**Finding the biaxial strain in the (110) plane that gives BaTiO3 (cubic perovskite) a target density**

Calculations with SevenNet-0, done in SevenNet, are used to find the biaxial strain in the (110) plane at which the density of BaTiO3 (cubic perovskite) comes to 6.02 g/cm³, within a tolerance of 0.02 g/cm³. For reference, the available settings are -4.5, -3, -1.5 and 0 %, and no others.

The search starts at −4.5 %, with a result of 6.28 g/cm³.

The current value is too high. From physics, stretching a crystal usually lowers its density, so the search steps to −3 %. This gives 6.14 g/cm³.

A straight line through the last two runs reaches the target at about −1.7 %. The nearest available setting is −1.5 %, which gives 6.02 g/cm³.

With this, the target of 6.02 g/cm³ is reached within the tolerance, and no further runs are needed.